For Y (Pm-3m), the volume per atom is varied until the pressure equals 1.1 GPa within 0.3 GPa. Each run is an r2SCAN calculation in the unnamed code. Runs are available only at the following settings: 30.691, 32.067, 33.461, 34.465, 35.149, 36.248 and 37.644 Å³.

Starting at 36.248 Å³, the calculation gives −1.1 GPa.

The current value is too low. Since a smaller volume means a higher pressure, the next run uses 34.465 Å³. It gives 0.0 GPa.

Drawing a straight line through the last two points puts the target near 32.68 Å³. The run at 32.067 Å³, the closest available setting, gives 2.4 GPa.

From a straight line through the two latest results, the target falls at roughly 33.37 Å³. The closest available setting is 33.461 Å³. It yields 1.0 GPa.

The target of 1.1 GPa is met within tolerance, and the search stops here.